For GaAlAs2 (P3m1), the lattice parameter c depends on the pressure. Runs with GFN1-xTB in tblite 0.8.0 are used to find where it equals 13.128 Å, within 0.006 Å. The settings open to calculation are 0, 0.5, 1, 1.5 and 2 GPa.

Starting at 0 GPa, we obtain 13.175 Å. The current value is too high. Since pressure usually shortens the lattice parameters, the setting should move accordingly. The next run uses 1 GPa. Its value is 13.109 Å. The last two runs define a straight line. It meets the target at roughly 0.71 GPa, so the next run is at 0.5 GPa. The value is 13.141 Å. Between the neighbouring settings 0.5 GPa and 1 GPa, the result passes the target of 13.128 Å. Neither setting comes within the tolerance. The closest value belongs to 0.5 GPa and is 13.141 Å. An estimate by straight-line interpolation gives about 0.70 GPa for the target.